# Strain normal to the plane of Zr4HfNbN6 (Cm) and the biaxial strain in the (001) plane required for a given value

At what biaxial strain in the (001) plane does the strain normal to the plane of Zr4HfNbN6 (Cm) reach -0.7 %, within 0.2 %? Calculations with PBEsol in Quantum ESPRESSO 7.5 are used to answer this. Only the settings -3, -1.5, +1.5 and +3 % may be used for the runs.

The first calculation, at -1.5 %, yields 0.9 %. The last value was too high, and a crystal that is stretched in a plane usually gets thinner across it. Accordingly, +1.5 % is tried next and yields -0.8 %. The result meets the target within the tolerance, and the search stops here, after two runs.